### Tuning the lattice parameter c of Cd4TeSe3 (Pmm2) through the share of Se replaced by S

The goal is to find the share of Se replaced by S at which the lattice parameter c of Cd4TeSe3 (Pmm2) comes to 6.129 Å, give or take 0.007 Å. The tool for this is Stillinger-Weber, run in LAMMPS 22 Jul 2025. The calculations could be run only at 0, 33.3, 66.7 and 100 %.

A first run at 100 % returns 6.016 Å. The first run sat at one end of the range of settings, and its result came out too low. That leaves settings on one side only. The next run, at 33.3 %, gives 6.125 Å. This result is close enough to the target of 6.129 Å. The search is over after two runs.